We search 11 crystals of four elements for a minimum direct gap of 1.642 eV, within 0.090 eV, running TASK in VASP 6.6.1 for one candidate at a time. These calculations start from structures that had already been relaxed with r2SCAN. The table below gives the known mean atomic mass of every candidate.

| candidate | mean atomic mass (u) |
|---|---|
| HfZnCu2S4 (I-42m) | 62.4 |
| ZnCdHgTe3 (Imm2) | 126.9 |
| ScZnCuSe3 (Cm) | 68.5 |
| InGaZnO4 (R3m) | 44.8 |
| AlIn5As2P4 (P3m1) | 72.9 |
| AlGa2InSb4 (P3m1) | 96.0 |
| Mg2ZrTiO6 (P4/mmm) | 28.4 |
| Ag2HgSnS4 (Ama2) | 82.9 |
| Al2InAsP2 (Cm) | 50.9 |
| Cd2GeSnAs4 (I-4) | 89.5 |
| GaBAsP (Pmm2) | 46.6 |

The choice is guided by earlier results for crystals of four elements, where a higher mean atomic mass mostly went along with a smaller minimum direct gap.

The calculation for AlGa2InSb4, our first candidate, gives a minimum direct gap of 0.583 eV. Because the result is too low, HfZnCu2S4 is calculated next. Its mean atomic mass of 62.4 u is lower, and it yields 1.845 eV. Following a straight line through the last two points, we look for a mean atomic mass near 67.8 u. That leads to ScZnCuSe3 (68.5 u), with a result of 1.702 eV. The result is close enough to 1.642 eV, so we have found the crystal we were after.